Out of 10 crystals that contain oxygen, one with a band gap of 1.608 eV is sought, within 0.100 eV. Each candidate is calculated in turn with r2SCAN+D3(BJ) in the unnamed code.

The formation energy of each candidate is known from earlier calculations:

```
candidate,formation energy (eV/atom)
Al2Ga2SnO8 (C2/m),-2.5112
Y2ScAlO6 (P-6m2),-3.7263
Ca2TiSiO6 (Fm-3m),-3.3457
HfO2 (P4_2/nmc),-3.7936
SiGeO4 (P6_3mc),-2.3028
CuSn3O4 (Pmm2),-1.1535
SiGeSn2O8 (P2/m),-2.0650
NbBr3O (C2/m),-1.7184
Y5In3O12 (P1),-3.1144
Sc2ZnSiO6 (I4/m),-2.9033
```

Among crystals that contain oxygen, a higher formation energy mostly goes with a smaller band gap, according to earlier results. The search uses this as a guide. Ca2TiSiO6 is calculated first. The result is 2.911 eV. The value lies above the target, so the next candidate needs a higher formation energy. Al2Ga2SnO8, with -2.5112 eV/atom, gives 3.792 eV. For Al2Ga2SnO8 the value went the wrong way, contrary to the rule of thumb. The formation energy alone does not decide the outcome, and the search continues. Since the value is too high, CuSn3O4 is chosen next for its higher formation energy, -1.1535 eV/atom. It gives 0.000 eV. By a linear estimate from the last two results, the target lies near a formation energy of -1.7292 eV/atom. The closest candidate left is NbBr3O (-1.7184 eV/atom). It gives 1.608 eV. That matches the target of 1.608 eV, so this is the crystal sought. The search stops here.